Question: which of 12 crystals that contain magnesium has a minimum direct gap of 2.177 eV, within 0.080 eV? The minimum direct gap is calculated for one candidate at a time, with r2SCAN in VASP 6.6.1. Candidates with their known mean atomic mass:

```
candidate          mean atomic mass (u)
Mg2Zn3HgS6 (P3m1)                  53.1
MgBe2As2 (P-3m1)                   38.4
MgSnO2 (Pmmn)                      43.8
LaMgScO4 (I4mm)                    38.9
BaMg2Sb2 (P-3m1)                   85.9
MgSiO3 (P2_1/c)                    20.1
MgSnTeSe (Ima2)                    87.4
Mg2PCl (P-6m2)                     28.8
MgGaInO4 (R3m)                     39.0
MgZn2Se2S (P-3m1)                  57.5
MgTiGaIr (F-43m)                   83.5
Mg2TeSe (R3m)                      63.8
```

For crystals that contain magnesium, earlier results link a higher mean atomic mass with a smaller minimum direct gap in most cases. Candidates are picked with this in mind.

Starting with Mg2Zn3HgS6, the minimum direct gap comes out at 1.478 eV. The result lies below the target. The next candidate therefore has a lower mean atomic mass: MgGaInO4, at 39.0 u, which gives 2.853 eV. By a straight-line estimate the target lies at a mean atomic mass of about 45.9 u. Next is MgSnO2 (43.8 u), the closest left: 2.152 eV. This crystal fits the target, and the search ends after three runs.